Aim: find the pressure at which Cs3YBr6 (Fm-3m) has a minimum direct gap of 6.12 eV, within 0.02 eV, using PBE0 in Quantum ESPRESSO. All crystal structures had been relaxed with another method, r2SCAN, before these runs. Calculations can be done at 0, 1.5, 3 and 6 GPa and at no other settings.

The search starts at 3 GPa, which gives 6.26 eV.

The result is too high. To find the direction, a second run is made at 1.5 GPa, which gives 6.13 eV.

This meets the target of 6.12 eV within tolerance, and no further runs are needed.